A search was made for the biaxial strain in the (0001) plane at which the Fermi velocity of CrWN2 (P-6m2) equals 3.62 ×10⁵ m/s to within 0.01 ×10⁵ m/s, using PBEsol as implemented in VASP. Calculations are available only at -1.5, -1, -0.5 and 0 %, so the search is confined to these settings.

The value obtained at −0.5 %, the starting point, is 3.48 ×10⁵ m/s. Since the value falls short of the target and one run gives no indication of direction, the next calculation is placed at 0 %, yielding 3.40 ×10⁵ m/s. Drawing a straight line through the last two points suggests a setting of about −1.38 %. The calculation at −1.5 %, the nearest possible value, gives 3.62 ×10⁵ m/s. This is close enough to the target of 3.62 ×10⁵ m/s, and the search ended after three runs.